The task is to find the pressure at which VHI (P6_3/mmc) has a mean nearest-neighbour distance of 2.050 Å, within 0.004 Å. The calculations use PBE in GPAW 26.7.0. Runs are possible only at 0, 2, 4 and 6 GPa.

At 0 GPa, the first calculation gives 2.114 Å. So far the value is too high. It is known that pressure usually brings the atoms closer together. This points to 4 GPa as the next setting. The result is 2.051 Å. The result is close enough to the target. No further runs are needed.